Here, 11 crystals of space group P6_3/mmc are candidates for a density of 4.96 g/cm³, with a tolerance of 0.20 g/cm³. Their densities are calculated singly with HSE06, run in the unnamed code, until one fits.

The candidates are listed below together with their mean atomic mass, which is known beforehand.

\begin{tabular}{lr}
\hline
candidate & mean atomic mass (u) \\
\hline
MoC & 53.98 \\
ZrAlNi2 & 58.90 \\
CaCuP & 44.87 \\
SrPtAs & 119.21 \\
Al3Pt & 69.01 \\
Ni3Sb & 74.46 \\
ScTaN2 & 63.48 \\
SrZnSi & 60.36 \\
Ta2Al3Ni & 83.59 \\
Hf2GaC & 109.68 \\
CaCuSb & 75.13 \\
\hline
\end{tabular}

In crystals of space group P6_3/mmc, as earlier calculations show, a higher mean atomic mass mostly coincides with a higher density. The search takes this tendency as its guide. The first calculation, for Hf2GaC, yields 11.15 g/cm³. Too high, then. Moving to a lower mean atomic mass leads to MoC (53.98 u), for which the calculation returns 8.79 g/cm³. The last result lies above the target, which points to a crystal with a lower mean atomic mass. CaCuP, at 44.87 u, produces 4.01 g/cm³. The results gathered so far, read alongside the guiding rule, place the mean atomic mass of the sought crystal somewhere between 44.87 u and 53.98 u. No untested candidate sits within those bounds, and so the search ends here. The closest value came from CaCuP, with 4.01 g/cm³.